# Dependence of the band gap of Na2TaNbO6 (P4/mmm) on biaxial strain in the (001) plane

The aim is to find the biaxial strain in the (001) plane at which the band gap of Na2TaNbO6 (P4/mmm) reaches 1.755 eV, within 0.008 eV. This is determined with PBEsol calculations in GPAW 26.7.0. Runs are available at -4.5, -3, -1.5 and 0 % and at no intermediate or further settings.

A first run at 0 % results in 1.657 eV. With the first run at the edge of the range giving too low a value, the search could only move in one direction. -3 % was therefore used next and gave 1.757 eV. Since this is close enough to 1.755 eV, the search is complete.